This search looks for the strain along [1-100] under uniaxial stress giving GdZnPO (R-3m) a volume per atom of 16.40 Å³, with a tolerance of 0.01 Å³. Each run is a PBEsol calculation in VASP 6.6.1. The set-up allows -0.5, 0, +0.5 and +1 % only, so any answer has to come from one of these.

First run at +0.5 %: 16.44 Å³. Current result too high. Physically, stretching a crystal usually gives it more volume. That points towards 0 %, which returns 16.40 Å³. This meets the target of 16.40 Å³ to within the tolerance, and the search ends.